Among 11 crystals that contain tantalum, one with a density of 9.6 g/cm³ within 0.3 g/cm³ is sought. MACE-MPA-0 calculations in MACE 0.3.16, one candidate at a time.

Candidates and their known mean atomic mass:

| candidate | structure | mean atomic mass (u) |
|---|---|---|
| TaVO4 | Cmmm | 49 |
| Ta4NbVN6 | P3 | 79 |
| TaS2 | Pnnm | 82 |
| TaO2 | I4_1/a | 71 |
| BaCaScTaO6 | F-43m | 50 |
| Ta2CuAgS4 | P3m1 | 83 |
| TaAsO | P2_1/c | 91 |
| Ta6As5P | P-62m | 124 |
| TaWN2 | P4/mmm | 98 |
| Ta2O5 | Cmmm | 63 |
| Hf2TaC3 | I4/mmm | 96 |

Among crystals that contain tantalum, those with a higher mean atomic mass have mostly had a higher density in earlier results, which guides the search.

For TaS2, the first candidate, density is 6.8 g/cm³. Below the target, so a higher mean atomic mass is tried next. TaWN2, at 98 u, gives 15.2 g/cm³. Above the target, so a lower mean atomic mass is tried next. Ta2CuAgS4, at 83 u, gives 7.8 g/cm³. Linear estimate: mean atomic mass of about 87 u. Closest remaining candidate TaAsO (91 u) gives 9.5 g/cm³. Match found after four runs: this crystal meets 9.6 g/cm³ within tolerance.